Matching a required bulk modulus within crystals that contain lead

Objective: identify which of 11 crystals that contain lead has a bulk modulus of 102 GPa, within 3 GPa. The bulk modulus is calculated with PET-OMat-S in UPET, one candidate at a time.

Candidate mean nearest-neighbour distances from earlier calculations are tabulated below.

| candidate | structure | mean nearest-neighbour distance (Å) |
|---|---|---|
| Si5GePb2 | Cmm2 | 2.4861 |
| Cs2HgPbBr6 | P4/mmm | 3.0932 |
| VPbAsN | P3m1 | 2.2618 |
| Ba2SnPbS4 | P2_1 | 2.8041 |
| Li2CuPb | F-43m | 2.7942 |
| Pb5SeS4 | C2/m | 3.0041 |
| TiCrPb2O6 | P4/mmm | 2.1243 |
| LaMnPb2 | I4/mmm | 3.1076 |
| PbO2 | Pbcn | 2.1775 |
| GdYPt2Pb2 | R3m | 2.9205 |
| Sn2Pb2Te3Se | I4/mmm | 3.1518 |

Earlier results for crystals that contain lead show that a larger mean nearest-neighbour distance mostly goes with a lower bulk modulus. This guides the choice among crystals that contain lead.

The first candidate is Ba2SnPbS4, with a bulk modulus of 25 GPa.

Since the value falls short of the target, TiCrPb2O6 is chosen next for its smaller mean nearest-neighbour distance of 2.1243 Å. Result: 156 GPa.

From a straight line through the two latest results, the target corresponds to a mean nearest-neighbour distance of about 2.4045 Å. The next candidate is Si5GePb2, at 2.4861 Å, with a result of 56 GPa.

A straight line through the last two results places the target at a mean nearest-neighbour distance of about 2.3197 Å. Of the remaining candidates, VPbAsN is nearest, at 2.2618 Å, and gives 79 GPa.

The result is below the target, so the next candidate has a smaller mean nearest-neighbour distance: PbO2, at 2.1775 Å. It gives 103 GPa.

This crystal is the one sought. The search is complete.